## The density we want: a search through crystals of space group P4/mmm

You want to know which of 11 crystals of space group P4/mmm comes to a density of 5.2 g/cm³, give or take 0.4 g/cm³. I work through them one at a time with PBE in the unnamed code.

Here is the known mean atomic mass of every candidate.

\begin{tabular}{lr}
\hline
candidate & mean atomic mass (u) \\
\hline
Pd2SiGe & 78 \\
Al2Os6C & 134 \\
CaMgHf2P4 & 68 \\
La2YSc3O9 & 43 \\
Sr2HfTiO6 & 50 \\
CaMgZr2P4 & 46 \\
CaMgTi2P4 & 36 \\
LaTi2AuO6 & 53 \\
ZrInN2 & 59 \\
La2MgCdAg4 & 106 \\
CoAu & 128 \\
\hline
\end{tabular}

The choice follows a trend from earlier results for crystals of space group P4/mmm: a higher mean atomic mass mostly comes with a higher density. First comes La2MgCdAg4. Its density is 7.3 g/cm³. Since the result lies above the target, I pick CaMgHf2P4, whose mean atomic mass is lower at 68 u. It gives 5.8 g/cm³. From the last two results, a straight line gives about 53 u for the mean atomic mass. I take LaTi2AuO6 (53 u), the nearest candidate left, and get 7.3 g/cm³. LaTi2AuO6 goes the wrong way, contrary to the rule of thumb. The mean atomic mass alone does not decide the result. Since the result lies above the target, I pick CaMgTi2P4, whose mean atomic mass is lower at 36 u. It gives 3.3 g/cm³. A linear estimate places the target at a mean atomic mass near 44 u. Among the remaining crystals, La2YSc3O9 with 43 u is closest. It gives 5.4 g/cm³. This lies within the tolerance, so the search ends with this crystal after five runs.